Determination of the share of Ir replaced by Rh that yields a prescribed density in Co3Ir (P-6m2)

The share of Ir replaced by Rh at which the density of Co3Ir (P-6m2) reaches 12.664 g/cm³, within 0.100 g/cm³, is sought here by calculations with PBE in VASP. The settings considered here are restricted to 0, 33.3, 66.7 and 100 %.

An initial run is made at 100 % and results in 9.744 g/cm³. The first calculation used the setting at one end of the range and gave a value below the target. The search was accordingly restricted to the remaining side, where 33.3 % yielded 11.700 g/cm³.

A linear estimate from the last two runs places the target near 0 %. The closest setting available is 0 %, and it yields 12.653 g/cm³. This lies within the tolerance, and the search was concluded after three runs.

For reference, the runs discussed above are collected in the table below in the sequence in which they were carried out.

| share replaced (%) | density (g/cm³) |
|---|---|
| 100 | 9.744 |
| 33.3 | 11.700 |
| 0 | 12.653 |